Adjusting biaxial strain in its plane to reach a target minimum direct gap for WMoS4 (single layer)

I want the biaxial strain in its plane that brings the minimum direct gap of WMoS4 (single layer) to 1.69 eV, within 0.01 eV, and I find it through GFN1-xTB calculations in tblite. The workflow only runs at a fixed set of settings, so I can choose among -0.5, 0, +0.5 and +1 % and no other values.

The first run, at -0.5 %, gives 1.83 eV.

Because the first run, at the end of the range, gave a value that was too high, I could only move in one direction. I chose +0.5 % and obtained 1.69 eV. With that, the target is met and no further runs are needed.